We searched 12 crystals of three elements for one with an effective hole mass of 0.724 mₑ, within 0.070 mₑ, computing the effective hole mass of each candidate in turn with PBE in SIESTA 5.4.2. The geometries used here come from earlier relaxations with r2SCAN.

Earlier calculations give the minimum direct gap of each candidate, listed below.

```
candidate,structure,minimum direct gap (eV)
WSnO4,Pnna,1.239
ScTaO4,I4_1/a,4.064
ZrSiC2,P6_3mc,0.892
Hf3Ge3N8,C2,1.775
ZrTiO4,Pmmm,1.876
LuNbO4,Cmmm,2.278
Ag3BiS3,R3c,1.423
Zn2TeSe,Pm,1.162
LaNbO4,Cmmm,2.296
LiAg7O4,R-3m,0.454
LuInO3,R-3c,1.501
LaYO3,P3m1,4.428
```

For crystals of three elements, earlier results show a larger effective hole mass mostly where the minimum direct gap is larger, so this trend guides the search.

The first candidate is ScTaO4, whose effective hole mass comes out as 1.698 mₑ. Since the result is too high, we chose LaNbO4, whose minimum direct gap is smaller at 2.296 eV, and obtained 1.296 mₑ. This is too high, so we turned to a crystal with a smaller minimum direct gap: LuInO3, whose minimum direct gap is 1.501 eV, gives 0.724 mₑ. The target, 0.724 mₑ, is thus matched within the tolerance, and the search ends with this crystal after three runs.